Question: which of 15 crystals that contain magnesium has a Debye temperature of 633 K, within 10 K? We calculate the Debye temperature one candidate at a time, using PET-MAD-S 1.6 in UPET 0.3.1.

For each candidate, the volume per atom is known from earlier calculations. The table lists these values.

```
candidate              volume per atom (Å³)
MgSnN2 (R3m)                          14.11
MgAl2AgAu2 (P-3m1)                    16.87
Mg10Al3Tl (Cm)                        21.56
La2MgZn (P4/mmm)                      28.88
Mg2ZnCd2Hg3Te8 (Cm)                   34.01
Mg4Al3In (R-3m)                       19.85
MgSe (wurtzite)                       26.39
MgAuSb (half-Heusler)                 22.71
Mg5TeS4 (R3m)                         24.60
Mg3SbAs (P2/m)                        23.67
MgSnCS (R3m)                          20.53
MgGePb2N4 (I-4)                       15.27
Mg4TeSe3 (P3m1)                       28.10
MgGeN2 (R3m)                          11.94
Mg3Zn6Cd3Se8S4 (Cm)                   23.95
```

In earlier results for crystals that contain magnesium, candidates whose volume per atom is larger mostly have a Debye temperature that is lower. We rely on this when choosing.

1. First up is Mg3Zn6Cd3Se8S4, with a Debye temperature of 254 K.
2. Since the value is too low, we look for a smaller volume per atom. MgGeN2 has 11.94 Å³. It gives 629 K.

The result is close enough to the target. So this crystal is the one we wanted.